## A step-by-step screen of films that contain scandium for a wanted ionisation energy

This search asks which of 15 films that contain scandium reaches an ionisation energy of 2.877 eV, with a tolerance of 0.200 eV. The calculations use PBE in the unnamed plane-wave code and treat the candidates one by one.

Earlier calculations have already provided the mean nearest-neighbour distance for every candidate, as shown in the table below.

| candidate | crystal structure | film | mean nearest-neighbour distance (Å) |
|---|---|---|---|
| Y2ScAlO6(11-20) | P-6m2 | 7.1 Å | 1.976 |
| Sc3AlN4(010) | C2/m | 7.8 Å | 2.043 |
| La2ScFeO6(11-20) | P-6m2 | 3.8 Å | 1.987 |
| YSc4N5(100) | C2/m | 9.4 Å | 2.103 |
| Sc4InN5(110) | I4/mmm | 9.1 Å | 2.203 |
| Sc3Al2N5(100) | C2/m | 3.5 Å | 1.993 |
| YSc2N3(010) | C2/m | 14.8 Å | 2.216 |
| YScAlInN4(010) | Cm | 3.5 Å | 1.928 |
| ScAlO3(11-20) | R3c | 10.2 Å | 1.898 |
| YScN2(001) | – | 9 Å, Y at the surface | 2.251 |
| Sc2TaNbO8(010) | Cmmm | 6.9 Å | 1.972 |
| Sc2InN3(010) | Immm | 4.6 Å | 2.201 |
| Sc2O3(0001) | R-3c | 4.8 Å | 1.957 |
| ScN(001) | – | 9 Å, Sc at the surface | 2.192 |
| LuScPt2Bi2(11-20) | R3m | 4.7 Å | 2.672 |

We can let earlier results guide the search. Among films that contain scandium, those with a larger mean nearest-neighbour distance have mostly shown a lower ionisation energy. We begin with YScN2(001), whose ionisation energy comes out as 2.217 eV. That falls short of the target, so we move to a smaller mean nearest-neighbour distance and calculate ScN(001) (2.192 Å). The result is 3.519 eV. Estimate by straight line: mean nearest-neighbour distance ≈ 2.221 Å. Next YSc2N3(010) (2.216 Å): 2.829 eV. The calculation for YSc2N3(010) gives 2.829 eV, which meets the target of 2.877 eV. The search took three runs.